The question considered here is the share of Ni replaced by Al at which Ni2Pt (P-3m1) attains a distance to the site's neighbours of 2.574 Å, with a tolerance of 0.001 Å. Calculations with PBEsol, carried out in VASP 6.6.1, are used to answer it. Calculations are available only at 0, 5.56, 12.5 and 25 %.

A first calculation at 5.56 % yields 2.584 Å. Since the result exceeds the target and the direction of the dependence is not yet known, a further run follows at 0 %. The result there is 2.574 Å. This meets the target of 2.574 Å. The search ends at 0 %, with 2.574 Å, after two runs.